Searching among crystals that contain selenium for a target degree of spin polarisation near the Fermi level

Goal: find which of 9 crystals that contain selenium has a degree of spin polarisation near the Fermi level of 92.81 %, within 3.00 %. We calculate the degree of spin polarisation near the Fermi level one candidate at a time with PBEsol in FLEUR MaX-R8.1. Structures come from an earlier relaxation with PBE. The mean atomic mass of each candidate is already known:

| candidate | structure | mean atomic mass (u) |
|---|---|---|
| Cr3Se4 | C2/m | 67.4 |
| VSe | NiAs type | 65.0 |
| TbSe | rock salt | 119.0 |
| TiCrSe2 | P-3m1 | 64.5 |
| Nd2SeO2 | P-3m1 | 79.9 |
| FeCuSe2 | P3m1 | 69.3 |
| Fe2TeSe | P-6m2 | 79.6 |
| V2SeS | P-6m2 | 53.2 |
| FeSe | NiAs type | 67.4 |

The choice is guided by earlier results for crystals that contain selenium, where a higher mean atomic mass mostly came with a higher degree of spin polarisation near the Fermi level. Starting with FeCuSe2: 36.10 %. Too low, so we chose TbSe, with a higher mean atomic mass of 119.0 u. It gives 93.89 %. That settles it: this is the crystal we were looking for.